Target: a lattice parameter a of 3.1461 Å ± 0.0030 Å for VMo4Si10 (I4/mmm). Parameter varied: pressure. Method: PET-OMAD-S, UPET 0.3.1. Only the settings 0, 2.5, 5 and 7.5 GPa are available for the calculations.

Starting at 0 GPa, the calculation yields 3.1788 Å. The current result is too high. It is known that pressure usually shortens the lattice parameters, so the search moves to 2.5 GPa, where the value is 3.1646 Å.

Estimate (straight line through the last two runs): about 5.8 GPa. Next run at 5 GPa, nearest available. Result: 3.1511 Å. Not far enough yet. The next setting, 7.5 GPa, lies further in the same direction and returns 3.1384 Å. At this point the search stops without success. The results for the adjacent settings 5 GPa and 7.5 GPa lie on either side of the target of 3.1461 Å, but neither is within the tolerance. Setting 5 GPa is the closer, with 3.1511 Å. Drawing a straight line between the two results gives about 6.0 GPa for the target.